# Finding a crystal with a chosen mean nearest-neighbour distance among crystals that contain tungsten

Candidates are calculated one after another until one has a mean nearest-neighbour distance of 1.97 Å, within 0.03 Å. The pool holds 13 crystals that contain tungsten. The method is PET-OMat-S in UPET 0.3.1.

The table gives the known mean atomic mass for every candidate.

| candidate | mean atomic mass (u) |
|---|---|
| WSnO5 (I4mm) | 54.6 |
| WN (P6_3mc) | 98.9 |
| Nb3Co6AgW3 (Cm) | 99.4 |
| HfV2WO8 (P2) | 49.4 |
| TaW2C3 (P-6m2) | 97.4 |
| WP (P6_3/mmc) | 107.4 |
| WMoN3F3 (Cm) | 47.4 |
| NiPtW (Imm2) | 145.9 |
| Cr7W6 (R-3m) | 112.8 |
| WMoO6 (P4/mmm) | 47.0 |
| Hf3W3CN5 (P3m1) | 97.4 |
| HfTi2WO8 (Cmm2) | 48.8 |
| Ti2WN3 (Immm) | 53.6 |

The choice of candidate follows a rule for crystals that contain tungsten. In earlier results, a higher mean atomic mass mostly came with a larger mean nearest-neighbour distance. For Cr7W6, the first candidate, the mean nearest-neighbour distance is 2.53 Å. The value is too high. The search moves to a lower mean atomic mass. For WMoO6, with 47.0 u, the result is 1.91 Å. If the last two results are joined by a straight line, the target corresponds to a mean atomic mass of roughly 53.4 u. Among those not yet calculated, Ti2WN3 (53.6 u) is nearest, and the result is 2.11 Å. The linear estimate from the last two results is a mean atomic mass of roughly 49.0 u. HfTi2WO8, with 48.8 u, is the closest of those left, and its result is 1.99 Å. This crystal meets the target of 1.97 Å. The search ends here.